For Ta2C (CdI2 type), the question is which biaxial strain in the (0001) plane yields a volume per atom of 13.376 Å³, within 0.040 Å³. The answer is sought through PBEsol calculations performed with GPAW. The runs were restricted to -2, -1, 0, +1 and +2 %, and no other settings can be evaluated.

Starting at -1 %, the value obtained is 13.445 Å³.

At this stage the result is too high. It is known that stretching a crystal usually gives it more volume. The search therefore moves to -2 %, where the value is 13.254 Å³. The search ends without a suitable setting. Settings -2 % and -1 % are adjacent and bracket the target of 13.376 Å³, but both results fall outside the tolerance. Of the two, -1 % comes closest, at 13.445 Å³. A straight line between them would meet the target near -1.4 %.